This section looks among 14 crystals that contain silicon for one whose band gap lies within 0.080 eV of 0.359 eV. Each candidate was calculated in turn with HSE06 in PySCF 2.15.1. The crystal structures were relaxed beforehand with a different method, PBE. The candidates and their known mean atomic masses are as follows.

```
candidate	mean atomic mass (u)
SiSn (wurtzite)	73
TiSiO4 (Cmmm)	23
Si2GeSn (Pm)	62
Si3Ge (P-4m2)	39
Si7Sn (P-43m)	39
SiSn (P3m1)	73
Si2Ge (P3m1)	43
Si7Ge (P-4m2)	34
Si3Sn (P3m1)	51
Si3Sn5 (P-43m)	85
Si6GeSn (R3m)	45
SnSiO4 (F-43m)	35
SiGeTeS3 (P1)	54
Si7Sn (P-4m2)	39
```

Earlier results for crystals that contain silicon show that those with a higher mean atomic mass mostly have a smaller band gap, and I used this to guide the choice.

I began with Si3Ge, which gave 0.963 eV. This is too high, so I turned to a crystal with a higher mean atomic mass: Si6GeSn, whose mean atomic mass is 45 u. It gave 0.837 eV. To bring the value down, I chose SiGeTeS3, whose mean atomic mass is higher at 54 u. Its result was 2.174 eV. The result for SiGeTeS3 moved away from the target, against the rule of thumb, so the mean atomic mass is not all that counts. With the result too high, a higher mean atomic mass was called for, and SiSn (wurtzite) (73 u) came next, giving 0.701 eV. As the result was above the target, the next candidate needed a higher mean atomic mass. Si3Sn5, with 85 u, gave 0.341 eV. That places the crystal within the tolerance, and the search among the candidates ended there.